This entry records a search for the pressure at which Ta2O5 (C2/m) attains a density of 7.909 g/cm³ to within 0.040 g/cm³, using PBEsol in VASP 6.6.1. Calculations for this entry are available only at 0, 3, 6 and 12 GPa.

The first run, at 0 GPa, gives 5.850 g/cm³. The value so far is too low, and since pressure raises the density, the next setting to try is 3 GPa, which gives 7.922 g/cm³. With this the result falls inside the tolerance, so no further runs are needed. Between the runs, the value should pass through exactly 7.909 g/cm³ at about 2.98 GPa.